**Screening of films that contain titanium by density of states near the Fermi level**

Among 10 films that contain titanium, a crystal with a density of states near the Fermi level of 0.583 states/eV per atom, within 0.010 states/eV per atom, is sought. Calculations with PBEsol in the unnamed code are carried out for one candidate after another.

The mean nearest-neighbour distance of each candidate, known from earlier calculations, is listed in the following table.

| candidate | crystal structure | film | mean nearest-neighbour distance (Å) |
|---|---|---|---|
| TiVC2(110) | P4/mmm | 12.6 Å | 2.05 |
| TiC(001) | rock salt | 4.3 Å | 2.09 |
| ZrHfTi2Si4(100) | – | 10 Å, Hf at the surface | 2.55 |
| HfTiSiGe(010) | Pm | 16.5 Å | 2.54 |
| TiCrSb2(10-10) | P-3m1 | 14.0 Å | 2.70 |
| Ti3Al2Mo(10-10) | P-3m1 | 15.4 Å | 2.66 |
| Ti2Ta5W5Mo3(100) | – | 8 Å, Ti at the surface | 2.61 |
| HfTiNbN3(010) | Imm2 | 8.7 Å | 2.12 |
| Ti2Ni3Pt3(111) | – | 9 Å, Ni at the surface | 2.47 |
| Ti3Ta2Si10(001) | – | 11 Å, Ta at the surface | 2.54 |

In the earlier results for films that contain titanium, the density of states near the Fermi level was mostly higher for crystals whose mean nearest-neighbour distance is larger. This trend guided the order in which candidates were examined. HfTiSiGe(010) is calculated first. A density of states near the Fermi level of 0.455 states/eV per atom is obtained. With the result too low, TiCrSb2(10-10) is taken next, as its mean nearest-neighbour distance of 2.70 Å is larger. It gives 0.577 states/eV per atom. The target 0.583 states/eV per atom is thereby met, so this crystal was taken as the one looked for.